## Finding the biaxial strain in the (001) plane that gives VO2 (C2/m) the volume per atom I want

To find the biaxial strain in the (001) plane at which VO2 (C2/m) has a volume per atom of 11.62 Å³ (within 0.01 Å³), I ran a series of PBE calculations with the unnamed plane-wave code. Keep in mind that the available settings are limited to -0.8, 0, +0.8 and +1.6 %.

Starting at 0 %, the calculation yields 11.42 Å³. The value so far is too low, and since stretching a crystal usually gives it more volume, the next setting to try is +0.8 %, which gives 11.51 Å³.

Drawing a straight line through the two most recent points puts the target near +1.78 %, so the next run is at +1.6 %, the closest setting available, and it yields 11.61 Å³. That is within the tolerance of the target, so the search stops here.